This search covers 10 crystals that contain phosphorus. We seek a band gap of 4.8 eV within 0.2 eV. Each candidate is calculated in turn with PBEsol in VASP. All geometries had been optimized with r2SCAN before this work. The mean atomic mass is known for every candidate. It is listed below.

```
candidate      structure  mean atomic mass (u)
Al2In4SbAs3P2         P1                    77
InP3O9                Cc                    27
Al3AsPN             P3m1                    33
Nb4AsP3               C2                    67
AlBPN               P3m1                    21
P3N5                Imm2                    20
In6SbAs3P2            Cm                    91
Ga5InP6               Cm                    54
AlGa3SbAsP2           Cm                    62
AlPO4                I-4                    20
```

This trend holds for crystals that contain phosphorus in earlier results: a higher mean atomic mass mostly means a smaller band gap. It guides the next choice. We start with AlPO4. It gives 5.8 eV. Too high, so a crystal with a higher mean atomic mass is tried: InP3O9, at 27 u, which gives 4.7 eV. The result is close enough to 4.8 eV, so this is the crystal looked for.